The task is to find the biaxial strain in the (001) plane at which Pd3PtRu2Si3 (Amm2) has a volume per atom of 14.234 Å³, to within 0.020 Å³, using calculations with MACE-MPA-0 in MACE. The set of possible settings is fixed: runs can be made at -1, 0, +1 and +2 %, but not at any other value.

A first run at +2 % gives a value of 14.431 Å³. Our current result is too high, and we know that stretching a crystal usually gives it more volume. This tells us which side of the range to search, and the next run, with +1 %, gives 14.307 Å³. Fitting a straight line through the last two runs, we expect the target at about +0.4 %, so the next run is at 0 %, the nearest possible setting. It gives 14.189 Å³. At this point the search stops without success: the settings 0 % and +1 % are adjacent, their results bracket the target of 14.234 Å³, and both lie outside the tolerance. The nearest result belongs to 0 % and is 14.189 Å³. A straight line through the two points crosses the target near +0.4 %.